Screening crystals that contain cadmium by bulk modulus

This search goes through 17 crystals that contain cadmium to find one with a bulk modulus of 73.5 GPa within 1.0 GPa. Candidates are calculated one by one using Stillinger-Weber in LAMMPS.

We start from the volume per atom of each candidate, which earlier calculations provide. The table shows the values.

| candidate | volume per atom (Å³) |
|---|---|
| ZnCd4Te3Se2 (R3m) | 30.3 |
| ZnCd4Se3S2 (Cm) | 25.4 |
| ZnCd5Se4S2 (P3m1) | 25.8 |
| Cd5Te4Se (Imm2) | 32.6 |
| Cd6SeS5 (P-4m2) | 25.3 |
| Cd3SeS2 (I-4m2) | 25.8 |
| ZnCd2Se3 (P3m1) | 25.9 |
| Zn3CdTe2SeS (Pmm2) | 26.1 |
| Cd6TeS5 (C2) | 26.2 |
| Zn3CdSe2S2 (P3m1) | 22.5 |
| Zn3CdTeSe3 (Pmm2) | 25.4 |
| ZnCdHg2Te4 (I-42m) | 32.4 |
| Cd3HgSeS3 (P3m1) | 25.6 |
| ZnCdTe2 (P3m1) | 31.0 |
| Cd3HgTeSeS2 (Amm2) | 27.7 |
| Zn2Cd2TeSe3 (R3m) | 26.4 |
| Zn2Cd3HgS6 (P3m1) | 23.0 |

We can use a trend from earlier results here. For crystals that contain cadmium, those with a larger volume per atom mostly have a lower bulk modulus.

First we calculate ZnCd4Se3S2 and get 60.9 GPa. That is too low, so we move to a crystal with a smaller volume per atom: Zn3CdSe2S2, at 22.5 Å³. It gives 73.9 GPa. This is the one we were looking for, found after two runs.